For Ga2BP3 (Cmc2_1), the aim was to find the strain along [010] under uniaxial stress at which the volume per atom reaches 16.671 Å³, to within 0.020 Å³. The calculations were made with PBEsol in the unnamed code. As it stands, we can compute results at -1.5, -0.75, 0, +0.75 and +1.5 % and at no other settings.

A first run at +0.75 % gave a value of 16.833 Å³. With the result too high, I relied on the fact that stretching a crystal usually gives it more volume. That points towards 0 %, which gave 16.755 Å³. A linear estimate from the last two runs places the target at about -0.81 %. I ran the nearest available setting, -0.75 %, and obtained 16.677 Å³. With this result the target is met within the tolerance, after three runs.